Calculations with RPBE in VASP 6.6.1 are used to find the volume per atom that brings the pressure of Co (diamond) to -10.4 GPa, within 1.0 GPa. Calculations can be done at 13.526, 14.756, 15.371 and 17.215 Å³ and at no other setting.

The search begins at 14.756 Å³, with a result of 4.4 GPa. It is known that a smaller volume means a higher pressure. With the current value too high, the search continues at 17.215 Å³, which yields -10.4 GPa. This is within the tolerance, and the search ends.